The task is to find the strain along [100] under uniaxial stress for which the density of CsPbBrCl2 (P4/mmm) equals 4.389 g/cm³, allowing 0.007 g/cm³. Runs are done with PBEsol in VASP 6.6.1. We are restricted to -3, -2, -1 and 0 %. Any other setting cannot be run.

Run 1, at 0 %, gives 4.377 g/cm³. The result is too low, and stretching a crystal usually lowers its density. Moved to -2 % accordingly, which gives 4.444 g/cm³. Since -2 % and 0 % bracket the target, tried -1 %, which lies between them. It gives 4.410 g/cm³. Result: no setting found. -1 % and 0 % bracket the target of 4.389 g/cm³ but both miss it by more than the tolerance, and no setting lies between them. Best is 0 % (4.377 g/cm³). Linear estimate for the target: about -0.4 %.